**Mean nearest-neighbour distance of Hf2NbN3 (Immm) and the thickness of a film with (001) faces required for a given value**

The task is to find the thickness of a film with (001) faces at which Hf2NbN3 (Immm) has a mean nearest-neighbour distance of 2.2063 Å, to within 0.0010 Å. The answer is sought through SevenNet-l3i5 calculations in SevenNet. The available runs are limited to the settings 4.7, 9.5, 14.2 and 19 Å.

At 14.2 Å, the starting point, the result is 2.2165 Å. This is too high, and a single run cannot show which way to move, so a second run is made at 4.7 Å. It gives 2.1983 Å. Since the results at 4.7 Å and 14.2 Å bracket the target, 9.5 Å, which lies between the two, is tried next and gives 2.2069 Å. The result meets the target within the tolerance, and the search stops here, after three runs.